For AlF3 (R-3c), find the biaxial strain in the (0001) plane that gives a density of 3.240 g/cm³, to within 0.020 g/cm³. You compute each setting with PBEsol in VASP 6.6.1. You can run the calculation only at -3, -1.5, 0, +1.5 and +3 %.

The search begins at 0 %, which gives 3.157 g/cm³. So far the result is too low. We know that stretching a crystal usually lowers its density. This tells us which side to search, and the next run uses −1.5 %, which gives 3.237 g/cm³. That meets the target within the tolerance. The search ends here, after two runs.